Ti3VSi2Ge2 (Pmmm): finding the biaxial strain in the (001) plane that gives the wanted density

The question is at which biaxial strain in the (001) plane the density of Ti3VSi2Ge2 (Pmmm) reaches 5.501 g/cm³, within 0.009 g/cm³. I answered it with calculations using r2SCAN in the unnamed code. As for the grid, it covers -1.6, -0.8, 0, +0.8 and +1.6 % and nothing in between, since no other settings could be run.

At −1.6 %, the first calculation comes out at 5.636 g/cm³. So far the result is too high, and stretching a crystal usually lowers its density. That points to 0 %, and running it gave 5.550 g/cm³. From a linear estimate through the last two runs, the target should be near +0.91 %. The closest available setting, +0.8 %, gives 5.503 g/cm³. Close enough: the result is within tolerance, and three runs were needed in total.